We look for the biaxial strain in the (0001) plane at which NbMnSi (P-62m) has a density of 7.37 g/cm³. A result within 0.01 g/cm³ of this counts as a match. All runs use PBEsol in VASP. It helps to know from the start that runs are possible only at -3, -1.5, 0, +1.5 and +3 % and at no setting in between.

As a starting point we choose 0 %, and the calculation gives 7.27 g/cm³.

Let us use what we know from physics. The current value is too low, and stretching a crystal usually lowers its density. That points us toward -3 %, and the calculation gives 7.37 g/cm³.

This is close enough to the target of 7.37 g/cm³, so the search ends after two runs.